# Search among films with (11-20) faces for a target band gap

Sought: a crystal among 8 films with (11-20) faces whose band gap is 1.676 eV, within 0.200 eV. The band gap is obtained with r2SCAN+D3(BJ)-ATM in the unnamed code, for one candidate at a time. For each candidate, the mean nearest-neighbour distance had already been calculated. These values are collected in the table below.

```
candidate,crystal structure,film,mean nearest-neighbour distance (Å)
Al3InBAs5(11-20),R3m,3.9 Å,2.2924
LaAlO3(11-20),R-3c,10.7 Å,1.9680
ZnAlPS(11-20),R3m,9.6 Å,2.2888
SrTa2O6(11-20),P-31m,5.3 Å,1.9419
Zr2AuIrSn2(11-20),R3m,4.5 Å,2.6334
VGe2(11-20),P6_222,6.3 Å,2.5195
Ca2NCl(11-20),R-3m,9.0 Å,2.4324
Ga2SbAs(11-20),P3m1,6.3 Å,2.4816
```

For films with (11-20) faces, earlier results indicate that the band gap mostly falls as the mean nearest-neighbour distance rises. Candidates were therefore chosen on this basis.

1. LaAlO3(11-20) is calculated first. A band gap of 4.259 eV is obtained.
2. A crystal with a larger mean nearest-neighbour distance is required, as the last value is too high. ZnAlPS(11-20), whose mean nearest-neighbour distance is 2.2888 Å, yields 2.138 eV.
3. A straight line through the last two results puts the target at a mean nearest-neighbour distance of about 2.3587 Å. Of the remaining candidates, Al3InBAs5(11-20) comes closest (2.2924 Å), and it gives 1.800 eV.

The target 1.676 eV is thereby met, so this crystal was taken as the one looked for.